The task is to find the biaxial strain in the plane normal to [001] that brings the shortest interatomic distance of WC (P-6m2) to 2.181 Å, within 0.002 Å, using PBEsol in the unnamed plane-wave code. The runs available to us cover -3, -2.5, -2, -1.5, -1, -0.5, 0, +0.5, +1, +1.5, +2.5 and +3 %, and nothing in between.

First we try 0 %, which gives 2.191 Å. We are too high at this point. The physics helps here: stretching a crystal usually moves its atoms apart. So we move to -1 %, and that gives 2.182 Å. Close enough to 2.181 Å, and the search ends after two runs.